To settle which biaxial strain in the (100) plane yields a maximum zone-centre phonon frequency without LO shift of 176.6 cm⁻¹ for ZnCdTeSe (Pmm2), within 0.5 cm⁻¹, a series of PBE calculations was run in VASP. Because runs can only be performed at -2.4, -1.6, -0.8 and 0 %, the question comes down to choosing among these settings.

Starting at -2.4 %, the calculation returns 183.7 cm⁻¹. The search began at the edge of the range, where the result turned out too high. That narrowed the options to settings on one side only, and the following run, with -1.6 %, gives 179.9 cm⁻¹.

Fitting a straight line to the last two points puts the target near -0.91 %. At -0.8 %, the nearest setting available, the result is 176.5 cm⁻¹. That is within the tolerance, so the search ends there, after three runs.